For GaCuS2 (R-3m), we look for the biaxial strain in the (0001) plane that gives a mean nearest-neighbour distance of 2.486 Å (within 0.003 Å). Calculations with SevenNet-l3i5 in SevenNet will tell us. We can only run the calculation at a fixed set of settings. These are -3, -1.5, 0, +1.5 and +3 %.

We begin with a run at 0 %. It returns 2.513 Å. Physics tells us that stretching a crystal usually moves its atoms apart. The value is too high, so we step to -1.5 %. The result is 2.500 Å. From a straight line through the last two results, we expect the target near -3.1 %. The nearest setting on offer is -3 %. There we get 2.487 Å. That meets the tolerance. No further runs are needed.